**Control of the minimum direct gap of Ta2NbVO10 (Pm) by way of the biaxial strain in the (100) plane**

This search looks for the biaxial strain in the (100) plane at which the minimum direct gap of Ta2NbVO10 (Pm) equals 1.99 eV, with a tolerance of 0.01 eV. The calculations are done with r2SCAN in VASP 6.6.1. Calculations are available only at -1, 0, +1 and +2 %.

A first calculation at +2 % yields 1.71 eV. A value too low at the extreme setting leaves settings on one side only. Of these, 0 % comes next. Its result is 1.88 eV. The last two runs, joined by a straight line, meet the target near -1.3 %. Of the available settings, -1 % is closest. It gives 1.99 eV. The target was 1.99 eV. This result is within the tolerance, so no further run is needed.